This section describes how I searched for the pressure at which the lattice parameter c of La3Al2FeO9 (P4/mmm) equals 11.311 Å within 0.010 Å, with calculations at the PET-OMat-S level in UPET. Only 0, 4, 8 and 12 GPa can be used as settings.

Starting at 0 GPa, I obtain 11.504 Å. The value so far is too high. Since pressure usually shortens the lattice parameters, I moved to 4 GPa, which gave 11.415 Å. Drawing a straight line through the two most recent results puts the target at roughly 8.7 GPa. The nearest setting I can use is 8 GPa. It gives 11.338 Å. The last step went in the right direction but not far enough, so I continued to 12 GPa. It gives 11.272 Å. I could not find a setting within the tolerance. The target of 11.311 Å falls between the results for the adjacent settings 8 GPa and 12 GPa. The nearest result is that of 8 GPa, 11.338 Å. Linear interpolation between the two gives an estimate of about 9.6 GPa for the target.